Finding a crystal with a wanted minimum optical phonon frequency among crystals that contain indium

Here we look for a crystal with a minimum optical phonon frequency of 85 cm⁻¹, within 3 cm⁻¹, among 11 crystals that contain indium. One candidate at a time is calculated with MACE-MPA-0+D3(BJ) using MACE. We already know the mean atomic mass of all candidates. It is listed below.

| candidate | structure | mean atomic mass (u) |
|---|---|---|
| InSe | P6_3/mmc | 97 |
| In6SbAs5 | P3m1 | 99 |
| InSe | P-6m2 | 97 |
| Sc2GaInO6 | R3 | 37 |
| Y2GaInN4 | R3m | 52 |
| In2TeSe | P3m1 | 109 |
| InSb | wurtzite | 118 |
| Al5InP6 | P31m | 36 |
| Al2GaIn3N6 | P3m1 | 46 |
| Y2Sc2InN5 | I4mm | 45 |
| In6SbAs2P3 | P3m1 | 88 |

Among crystals that contain indium, those with a higher mean atomic mass have mostly shown a lower minimum optical phonon frequency in earlier results. That rule guides the choice here.

Starting with In2TeSe, the calculation yields 15 cm⁻¹.

That falls short, so the next candidate is Y2GaInN4, with a lower mean atomic mass of 52 u. Its result is 49 cm⁻¹.

Because the result is too low, we choose Al5InP6, whose mean atomic mass of 36 u is lower. Its result is 83 cm⁻¹.

This is the crystal we were looking for, so the search is finished.